Using PET-OMat-S in UPET 0.3.1, we look for the strain along [001] under uniaxial stress at which Fe3CoNi2 (C2/m) reaches a volume per atom of 11.29 Å³, allowing 0.01 Å³ either way. Only a fixed set of settings is available for runs, namely -1, 0, +1 and +2 %.

Starting at -1 %, we get 11.21 Å³. The value so far is too low. Since stretching a crystal usually gives it more volume, the next setting to try is +1 %, and it gives 11.29 Å³. This is close enough to the target of 11.29 Å³, which ends the search after two runs.